To find the biaxial strain in its plane giving NbSnTe2Se2 (single layer) a mean nearest-neighbour distance of 2.6987 Å (tolerance 0.0010 Å), a series of PBE calculations was run in GPAW 26.7.0. Permitted settings for the runs: 0, +1.2, +2.4 and +4.8 %.

Run 1 at 0 % gives 2.6938 Å. Stretching a crystal usually moves its atoms apart, and the value so far is too low. The next run accordingly uses +2.4 % and yields 2.7051 Å. A straight line through the last two points meets the target at about +1.0 %, so the next run is at +1.2 %, the nearest available setting. It gives 2.6993 Å. This meets the target of 2.6987 Å within the tolerance, and the search stops here.